Using LDA in SIESTA, we calculate the volume per atom of one candidate after another from 13 crystals of four elements until one comes within 0.700 Å³ of 11.106 Å³. The mean atomic mass of each candidate is known already. The values are these:

| candidate | structure | mean atomic mass (u) |
|---|---|---|
| BaSnSO2 | P4/mmm | 64.0 |
| AlB2Sb2As | P3m1 | 61.2 |
| Ba2CaMoO6 | I4/m | 50.7 |
| MnCoNi2B4 | Pm | 34.3 |
| Si3GePb2C4 | R3m | 61.9 |
| Mg4GaCuO6 | P2/m | 27.2 |
| Mg7ZnTe2Se6 | Amm2 | 60.3 |
| ZrHfTiN3 | P3m1 | 59.9 |
| Ti3VW2N6 | Amm2 | 53.9 |
| InCdBiTe | R3m | 141.0 |
| Sr2HfSnO6 | P4/mmm | 56.8 |
| Ba2YTaF12 | C222 | 48.3 |
| V2SbAsO8 | P1 | 35.5 |

Within crystals of four elements, earlier calculations suggest that a higher mean atomic mass usually comes with a larger volume per atom. That tendency guides which candidate is tried next. The first candidate is Ba2YTaF12, whose volume per atom comes out as 14.522 Å³. The result is above the target. We therefore move to a lower mean atomic mass and take V2SbAsO8 (35.5 u), which gives 11.159 Å³. Since this agrees with 11.106 Å³, the crystal sought has been found, after two runs.